The task is to find the thickness of a film with (110) faces at which the electron affinity of RbBr (rock salt) reaches 1.585 eV, within 0.006 eV. PBEsol calculations in VASP 6.6.1 provide the answer. The setup permits calculations at 4.8, 9.7, 14.5 and 19.4 Å and at no other settings.

A first calculation at 9.7 Å returns 1.691 eV. The value exceeds the target. A single run gives no direction, so we try 19.4 Å next and get 1.710 eV. That moves away from the target, so we switch to 4.8 Å on the other side and get 1.585 eV. That meets the target of 1.585 eV within the tolerance, and the search stops.